For HfWN2 (P-6), the biaxial strain in the (0001) plane is sought at which the volume per atom equals 11.68 Å³ within a tolerance of 0.02 Å³. The calculations use PBEsol in CP2K 2026.2. At settings other than 0, +0.75, +1.5 and +2.25 %, no runs could be done.

A first run is made at +0.75 %. It gives 11.42 Å³. It is known that stretching a crystal usually gives it more volume. With the current value too low, the search therefore moves to +1.5 %, where the result is 11.56 Å³. A linear estimate from the last two results places the target near +2.14 %. The run is made at +2.25 %, the closest available setting, and yields 11.69 Å³. The deviation from the target is now within the tolerance, and the search is concluded.